This section records a search for the biaxial strain in the (001) plane at which the mean nearest-neighbour distance of TaNb2CoRu8 (Cm) equals 2.6612 Å to within 0.0030 Å. All runs used PBEsol in VASP 6.6.1. My runs can be set up at -1.5, -1, -0.5 and 0 % and nowhere else.

I started at 0 %, which gives 2.6818 Å. The current value is too high. From physics, stretching a crystal usually moves its atoms apart. The next setting is therefore -1 %, and there the value is 2.6682 Å. The linear estimate from the last two runs is about -1.51 %. I used -1.5 %, the nearest setting available, and it gives 2.6557 Å. The target of 2.6612 Å lies between the results for -1.5 % and -1 %, two neighbouring settings, but neither result is within the tolerance. The closer of the two is -1.5 %, with 2.6557 Å. A straight line between the two results reaches 2.6612 Å at about -1.28 %.